**Crystals of space group Cm: selection by formation energy**

Question: which of 9 crystals of space group Cm has a formation energy of -0.4471 eV/atom, within 0.0700 eV/atom? The formation energy is calculated with PBE+D3 in CP2K, one candidate at a time.

The mean nearest-neighbour distance of each candidate is known from earlier calculations and listed below.

```
candidate	mean nearest-neighbour distance (Å)
MgZn3Cd2O6	2.0292
Cd2SbPS6	2.3148
Bi3SbTe3Se3	2.9521
Zn4Se3S	2.3915
AlGaIn2O6	1.9431
Al2InAsP2	2.4235
In6Sb5As	2.7940
AlGa3O6	1.8765
Ga4In2As3N3	2.1550
```

Guide: among crystals of space group Cm, earlier results link a larger mean nearest-neighbour distance with a higher formation energy in most cases.

The first candidate is Bi3SbTe3Se3. Its formation energy comes out as -0.2677 eV/atom. To lower the result, the next crystal has a smaller mean nearest-neighbour distance: In6Sb5As, 2.7940 Å, giving -0.1433 eV/atom. Against the rule of thumb, the result for In6Sb5As lies further from the target. Mean nearest-neighbour distance alone does not decide the outcome, and the search goes on. Since the value is too high, the next candidate has a smaller mean nearest-neighbour distance: Al2InAsP2, with 2.4235 Å. Result: -0.4714 eV/atom. This crystal meets the target -0.4471 eV/atom, and the search ends.